Runs with Tersoff in LAMMPS are used to find the strain along [0001] under uniaxial stress that brings the density of Si3Ge5 (P3m1) to 4.369 g/cm³, within 0.005 g/cm³. Calculations are available only at -3.6, -2.4, -1.2 and 0 %.

Starting at 0 %, the value is 4.300 g/cm³.

The value so far is too low. Since stretching a crystal usually lowers its density, the next setting is -2.4 %, which gives 4.366 g/cm³.

This is within the tolerance, so the search ends after two runs.